Question: at which strain along [110] under uniaxial stress does CaTiO3 (I4/mcm) reach a uniaxial stress of 1.597 GPa, to within 0.300 GPa? The answer comes from rigid-ion Morse calculations run in LAMMPS. We only have calculations at -1.5, -0.75, +0.75 and +1.5 %, so those are the settings to choose from.

Starting at -1.5 %, we get -3.421 GPa.

So far the result is too low. We know that more stretching needs more tensile stress, so the search moves to -0.75 %. That run gives -1.657 GPa.

From the last two runs, a linear estimate gives roughly +0.63 %. The next run is at +0.75 %, the nearest available, and gives 1.524 GPa.

That result is within the tolerance, which ends the search.